## Setting the strain along [001] under uniaxial stress to reach a target volume per atom in TiW (Cmmm)

This section finds the strain along [001] under uniaxial stress that gives TiW (Cmmm) a volume per atom of 16.385 Å³, within 0.010 Å³. All runs used PBE as implemented in CP2K. Only 0, +1.2, +2.4 and +3.6 % are available as settings for the runs.

Starting at 0 %, we obtain 16.155 Å³. The current result is too low. Because stretching a crystal usually gives it more volume, the search moved to +2.4 %, which gave 16.309 Å³. From a straight line through the last two results, the target lies at about +3.6 %. At +3.6 %, the closest setting, the value is 16.389 Å³. The target was 16.385 Å³, and this result is within the tolerance. The search ended after three runs.